Locating a desired value of Fermi velocity among crystals that contain carbon

To find which of 8 crystals that contain carbon reaches a Fermi velocity of 2.3 ×10⁵ m/s to within 0.1 ×10⁵ m/s, candidates were calculated in turn using AM05 as implemented in SIESTA. The underlying structures are those obtained from an earlier relaxation with r2SCAN.

The following table lists the candidates with their previously known mean atomic masses.

```
candidate  structure  mean atomic mass (u)
Hf2C            R-3m                 123.0
TiCrSiC          R3m                  35.0
Zr2C            R-3m                  64.8
TiWSiC           R3m                  68.0
NbVC            P3m1                  52.0
TaAlSiC          R3m                  62.0
TiMoSiC          R3m                  46.0
TiTaSiC          R3m                  67.2
```

Among crystals that contain carbon, a higher mean atomic mass has in earlier results mostly gone with a higher Fermi velocity, which served as a guide in choosing the next candidate.

The initial candidate, Hf2C, has a calculated Fermi velocity of 3.9 ×10⁵ m/s. The value being too high, the search turns to TiWSiC, which has a lower mean atomic mass (68.0 u). Its calculated value is 3.8 ×10⁵ m/s. This is too high, so a crystal with a lower mean atomic mass is taken next: TiCrSiC, with a mean atomic mass of 35.0 u. It gives 2.3 ×10⁵ m/s. This crystal is therefore the one that was sought, and the search ended there.